Finding the thickness of a film with (111) faces that gives Li2O (antifluorite) a chosen electron affinity

At which thickness of a film with (111) faces does the electron affinity of Li2O (antifluorite) reach 0.943 eV, to within 0.005 eV? We answer this with MS2 calculations in GPAW 26.7.0. Structure relaxation had been done separately, with r2SCAN. The set of possible settings is limited to 5.3, 7.9, 10.5 and 13.2 Å.

The first run, at 13.2 Å, gives 0.839 eV. Since the first run already used a setting at the edge of the range and gave too low a value, only one direction is left. The run with 7.9 Å gives 0.865 eV. Still short of the target, so we move on to 5.3 Å, which gives 0.944 eV. That is within the tolerance, which ends the search after three runs.